**Finding the strain along [001] under uniaxial stress that gives AlP (zinc blende) a chosen basal-plane lattice thermal conductivity at 300 K**

We want to find the strain along [001] under uniaxial stress at which AlP (zinc blende) has a basal-plane lattice thermal conductivity at 300 K of 83.8 W/(m K), give or take 0.2 W/(m K). To find it, we run PBEsol calculations in GPAW. The available settings are limited to -2, -1, +1 and +2 %.

At −2 %, the first calculation yields 87.9 W/(m K). The value from the first run, made at one end of the range of settings, is too high. The remaining candidates all lie on one side of it. Taking +1 % next, we get 85.4 W/(m K). The last two runs, joined by a straight line, put the target at roughly +2.9 %. At +2 %, the closest setting to that, the result is 83.8 W/(m K). That is within the tolerance, so the search ends here.